Using VASP 6.6.1 with optB88-vdW, a series of runs is made to locate the pressure at which the lattice parameter c of AlB2N3 (Cmc2_1) matches 4.2866 Å to within 0.0050 Å. Runs may be carried out at 0, 4, 8, 12 and 16 GPa, and at no other settings.

The search begins at 0 GPa, where the value is 4.3851 Å. The value so far is too high. Since pressure usually shortens the lattice parameters, the next setting lies on the side this indicates, and 4 GPa gives 4.3586 Å. Fitting a straight line to the last two results puts the target at roughly 14.9 GPa. The closest setting that can be used is 16 GPa, and it gives 4.2860 Å. This is within tolerance of the target, so the search ends here.

All runs discussed in this section are collected in the table below, in chronological order.

```
pressure (GPa)   c (Å)
0               4.3851
4               4.3586
16              4.2860
```